Goal: find the thickness of a film with (001) faces at which the mean nearest-neighbour distance of Li2O (Pnma) reaches 1.8482 Å, within 0.0030 Å. Calculations with HSE06 in the unnamed plane-wave code answer this. Runs are possible only at 5.8, 8.7, 11.7 and 14.6 Å.

At 8.7 Å the result is 1.8772 Å. The result lies above the target, so a second run at 14.6 Å is needed to find the direction. It gives 1.9009 Å.

That step went the wrong way. The next run, at 5.8 Å on the other side, gives 1.8465 Å. Target reached within the tolerance after three runs, so no further runs are needed.

Table of these runs, chronological:

| thickness (Å) | mean nearest-neighbour distance (Å) |
|---|---|
| 8.7 | 1.8772 |
| 14.6 | 1.9009 |
| 5.8 | 1.8465 |